Here the task is to find which pressure gives AlAgSe2 (I-42d) a volume per atom of 23.02 Å³, within 0.03 Å³, and PBEsol+D3(BJ) calculations in GPAW 26.7.0 do the work. Keep in mind, though, that runs are possible at 0, 0.5, 1, 1.5 and 2 GPa and nowhere in between.

The first run is at 0 GPa, and it comes out at 23.37 Å³. The value so far is too high, and since pressure lowers the volume per atom, the next setting to try is 1 GPa, which gives 23.04 Å³. This lands close enough to 23.02 Å³, so we are done after two runs.